Locating the thickness of a film with (11-20) faces at which AlInSbAs (P3m1) reaches a target ionisation energy

The question is which thickness of a film with (11-20) faces brings the ionisation energy of AlInSbAs (P3m1) to 4.91 eV, within 0.03 eV. Calculations with PBEsol in the unnamed code answer it. The available settings are limited to 4.3, 8.6, 13 and 17.3 Å.

The first run, at 8.6 Å, gives 5.08 eV. This is above the target. To find which way to go, a second run follows at 13 Å. It gives 4.92 eV. The target was 4.91 eV. This result is within tolerance, and the search stops here.